We search among 17 crystals of space group P1 for one with a band gap of 1.2 eV. A difference of 0.1 eV is allowed. Each candidate is calculated in turn with PBEsol in ABINIT 10.8.3.

The table shows the formation energy for each candidate. These values come from earlier calculations.

| candidate | formation energy (eV/atom) |
|---|---|
| YSc2InN4 | -1.436 |
| Al3InB2N6 | -1.034 |
| Ga4SbAs2P | -0.258 |
| Al6GaBP8 | -0.459 |
| MgAg2SiS4 | -0.653 |
| ScAl6GaN8 | -1.398 |
| Y2TaNbO8 | -3.237 |
| ScAlGa4In2O12 | -2.188 |
| ZnCuAgSnSe4 | -0.335 |
| YSc2GaN4 | -1.485 |
| AlBP2 | -0.242 |
| ZrSiGe2O8 | -2.308 |
| Li4GeSn3N4O4 | -1.042 |
| Sc2TaNbO8 | -3.216 |
| KNaGa2O4 | -1.803 |
| Al5Ga3N8 | -1.180 |
| Li4Ge3SnN4O4 | -1.190 |

We choose the next candidate with a rule from earlier results. For crystals of space group P1, the band gap is mostly smaller when the formation energy is higher. Our first choice is Al5Ga3N8. The calculated band gap is 3.3 eV. Too high. We need a higher formation energy, so we take AlBP2 (-0.242 eV/atom). It gives 0.6 eV. The straight line through the last two results reaches the target at a formation energy of about -0.450 eV/atom, and Al6GaBP8 (-0.459 eV/atom) is closest among those left. It gives 1.2 eV. The result is close enough to 1.2 eV, and the search stops here.